**A worked example: screening point defects in crystals that contain scandium by substitution energy**

Here we search among 8 point defects in crystals that contain scandium for a substitution energy of 1.449 eV. A result within 0.100 eV counts as a match. We calculate the candidates one after another with PBEsol in the unnamed code. For each candidate, the change in volume per atom is already known from earlier calculations. The table that follows lists them.

```
candidate  crystal structure                      defect  change in volume (%)
ScTaO4                  Pnc2  Zr-doped, cell of 24 atoms                  0.61
Sc2GaInO6                 R3  Cd-doped, cell of 40 atoms                  2.35
BaScIO2                 Cmcm  Se-doped, cell of 30 atoms                 -0.83
ScNi2            cubic Laves  Ca-doped, cell of 24 atoms                  1.38
Sc2GeTe4               I-4m2  Ga-doped, cell of 35 atoms                  0.05
ScTaPb2O6               Pmm2  Bi-doped, cell of 40 atoms                 -0.30
Sc5GaN6                 C2/m  Cd-doped, cell of 24 atoms                  1.39
Sc2Ge2O7                C2/m   B-doped, cell of 33 atoms                 -3.26
```

When we choose among the candidates, a pattern from earlier results helps. In point defects in crystals that contain scandium, those with a larger change in volume per atom mostly also have a higher substitution energy. We begin the search with Cd-doped Sc2GaInO6. The result is 3.945 eV. To bring the value down, a crystal with a smaller change in volume per atom is needed. Ga-doped Sc2GeTe4, with a change in volume per atom of 0.05 %, gives -0.090 eV. A linear estimate from the last two results suggests a change in volume per atom of about 0.93 %. Among the crystals still left, Zr-doped ScTaO4 is nearest, at 0.61 %. Its result is 1.399 eV. We can stop here: this crystal meets the target of 1.449 eV.